Finding the strain along [001] under uniaxial stress that gives Si2GeO6 (C222) a set minimum direct gap

At which strain along [001] under uniaxial stress does Si2GeO6 (C222) reach a minimum direct gap of 7.04 eV, within 0.01 eV? PBE0@PBE calculations in GPAW answer this. The geometries come from an earlier relaxation with PBE. Only the settings -2, -1, 0, +1 and +2 % are available for runs.

First, at -2 %, the result is 7.07 eV. With the extreme setting the value is too high, which leaves settings on one side only. -1 % comes next and gives 7.05 eV. The result is close enough to 7.04 eV, so the search is complete after two runs.